At which strain along [001] under uniaxial stress does the volume per atom of ScSnSe2I (I-4m2) reach 34.52 Å³, within 0.03 Å³? We answer this with PBE calculations in ABINIT 10.8.3. Only the settings 0, +1, +2 and +3 % can be used.

We start at 0 %. The result is 34.17 Å³. So far the value is too low. We know that stretching a crystal usually gives it more volume. The search therefore moves to +1 % and obtains 34.31 Å³.

The step helped but was not enough. A run further on, at +2 %, gives 34.45 Å³. The direction was right, the step too short. We continue to +3 % and get 34.61 Å³. Between +2 % and +3 % there is no further setting to try. Their results enclose 34.52 Å³, yet neither is within the tolerance. The closer one is +2 %, at 34.45 Å³. A linear estimate places the target near +2.4 %.